Among 12 films that contain arsenic, the one with an ionisation energy of 5.181 eV is to be found, to within 0.030 eV. The candidates are calculated one at a time in VASP with r2SCAN. For each candidate, the mean nearest-neighbour distance has been calculated before. The values are as follows.

```
candidate           crystal structure    film  mean nearest-neighbour distance (Å)
In3As2P(100)                    I-4m2   6.4 Å                                2.592
AlGa3As3P(010)                     Cm   9.9 Å                                2.390
GaInAsN(11-20)                   P3m1   3.7 Å                                2.031
Al3AsP2(010)                     Imm2  17.6 Å                                2.364
AlGa2As2P(010)                   Imm2   4.0 Å                                2.342
In2SbAs(11-20)                   P3m1   8.9 Å                                2.673
Al2InSb2As(010)                    Cm   4.4 Å                                2.519
AlGa2SbAs2(100)                 I-4m2   6.2 Å                                2.488
AlGaAsP(11-20)                   P3m1   7.9 Å                                2.358
Ga2In3As3P2(11-20)                R3m   8.3 Å                                2.474
Ga5As4P(100)                     Imm2   6.0 Å                                2.403
InAs(001)                        Pa-3  11.1 Å                                2.600
```

Earlier results for films that contain arsenic show that those with a larger mean nearest-neighbour distance mostly have a lower ionisation energy. This is used to guide the choice of the next candidate.

The first candidate is AlGaAsP(11-20), for which an ionisation energy of 5.670 eV is obtained. The value is too high. The next candidate is therefore In2SbAs(11-20), whose mean nearest-neighbour distance of 2.673 Å is larger, and 5.128 eV is found for it. If a straight line is drawn through the last two results, the target is expected at a mean nearest-neighbour distance of about 2.642 Å. The closest candidate left is InAs(001) (2.600 Å), for which 5.003 eV is obtained. With InAs(001), the search has moved away from the target, contrary to the rule of thumb. Mean nearest-neighbour distance is thus only a rough guide, and further candidates are tried. A smaller mean nearest-neighbour distance should bring the value up, so Ga2In3As3P2(11-20) is chosen, with 2.474 Å. Its result is 5.309 eV. A linear estimate from the last two results gives a mean nearest-neighbour distance of about 2.527 Å for the target. Among those left, Al2InSb2As(010) is nearest with 2.519 Å. It gives 5.384 eV. The result for Al2InSb2As(010) has moved away from the target, against the rule of thumb. So mean nearest-neighbour distance is not all that counts, and the search is continued. A larger mean nearest-neighbour distance should bring the value down, so In3As2P(100) is chosen, with 2.592 Å. Its result is 5.194 eV. Since the result is close enough to the target, 5.181 eV, this crystal is taken as the answer.